Aim: find the share of P replaced by Sb at which Al3As2P (Imm2) has a volume per atom of 25.7 Å³ (tolerance 0.2 Å³). Method: PBE, run in VASP. Calculations are limited to the settings 0, 25, 50, 75 and 100 %.

Starting at 50 % gives 24.1 Å³.

Since the value is too low and one run cannot show the trend, a run at 25 % follows. It gives 23.3 Å³.

From a linear estimate the target lies at about 100 %. The run at 100 %, as near as is available, gives 25.6 Å³.

Inside the tolerance, so search finished. Total: three runs.

Each of the runs above appears in the following table, in chronological order.

| share replaced (%) | volume per atom (Å³) |
|---|---|
| 50 | 24.1 |
| 25 | 23.3 |
| 100 | 25.6 |